A search of crystals that contain potassium for a prescribed band gap

This section searches 16 crystals that contain potassium for a band gap of 2.122 eV within 0.200 eV, calculating one candidate at a time with PBEsol in Quantum ESPRESSO. The formation energy of each candidate is known from earlier calculations and is listed in the following table.

| candidate | structure | formation energy (eV/atom) |
|---|---|---|
| KCaZrNbO6 | F-43m | -2.926 |
| K6SeC | R-3m | 0.244 |
| K2TiAg2Te4 | P4_2/mcm | -0.656 |
| KLi3Br4 | Pm-3m | -1.602 |
| KTlO2 | R-3m | -1.112 |
| K4Na2MnCl8 | I4/mmm | -1.757 |
| K4ZnAsP | R3m | -0.400 |
| K3BrCl2 | I4/mmm | -1.948 |
| K4Br3F | Pm-3m | -1.978 |
| KTlSeO | Pmm2 | -0.710 |
| KNaTaNbO6 | F-43m | -2.653 |
| KScHf2O6 | I-42m | -3.206 |
| KCu3O2 | R-3m | -0.593 |
| K2ZnCl2F2 | I4/mmm | -2.055 |
| KMnCuN2 | P-4m2 | 0.005 |
| K4TeSe | R-3m | -1.035 |

The selection relies on a trend found earlier for crystals that contain potassium: a higher formation energy mostly accompanies a smaller band gap.

K2ZnCl2F2 is calculated first and gives 3.894 eV.

Being above the target, the result points to a crystal with a higher formation energy. For K4TeSe, with -1.035 eV/atom, the calculation gives 2.012 eV.

The crystal sought has thereby been found, after two runs in total.